## Selecting crystals that contain iodine by their minimum direct gap: a worked example

Which of 15 crystals that contain iodine has a minimum direct gap of 1.086 eV, within 0.100 eV? The minimum direct gap is calculated for one candidate at a time with r2SCAN+D3(BJ) in VASP.

Each candidate's formation energy is known from earlier calculations. The values are:

| candidate | formation energy (eV/atom) |
|---|---|
| Hg2ICl (I4mm) | -0.580 |
| TeI2 (rutile) | -0.226 |
| Cd2I3Cl (R-3m) | -1.041 |
| Bi2IClO2 (Pmn2_1) | -1.226 |
| HgI (I4/mmm) | -0.479 |
| PI3 (P6_3) | -0.333 |
| CuI (wurtzite) | -0.344 |
| Ca4CI4 (I4/mmm) | -1.276 |
| Mg3ICl5 (P31m) | -2.062 |
| ZnH10C10I4N2 (P2_1/c) | -0.242 |
| In2SbI (P6_3mc) | -0.234 |
| LaIO (P4/nmm) | -3.265 |
| AsSI (Pnma) | -0.326 |
| BiSbS2I2 (Pmn2_1) | -0.591 |
| BiSbI6 (P312) | -0.717 |

Earlier results for crystals that contain iodine show that those with a higher formation energy mostly have a smaller minimum direct gap. This rule guides the choice of the next candidate.

1. First, BiSbI6 is calculated. The result is a minimum direct gap of 2.174 eV.
2. The result is above the target. The next choice is a crystal with a higher formation energy: TeI2, at -0.226 eV/atom. It gives 1.027 eV.

No further crystals need to be checked, because this result is within the tolerance. This crystal is the one that was looked for.